**Density of BaMg2P2 (P-3m1) as a function of biaxial strain in the (0001) plane**

Below, the biaxial strain in the (0001) plane is varied for BaMg2P2 (P-3m1) until its density lies within 0.007 g/cm³ of 3.342 g/cm³. The calculations were done in VASP with PBEsol. Results can be looked up for the settings 0, +0.75, +1.5 and +2.25 %, but not for any intermediate setting.

The search begins with a run at +1.5 %. The result is 3.292 g/cm³. We know that stretching a crystal usually lowers its density. With the value too low, the next run uses +0.75 % and gives 3.326 g/cm³. The value moved toward the target, though not far enough. A run further on, at 0 %, gives 3.362 g/cm³. The closest result is 3.326 g/cm³, obtained with +0.75 %. That setting and its neighbour form the pair 0 % and +0.75 %, whose results bracket 3.342 g/cm³ without either falling within the tolerance. A straight line between them meets the target at approximately +0.42 %.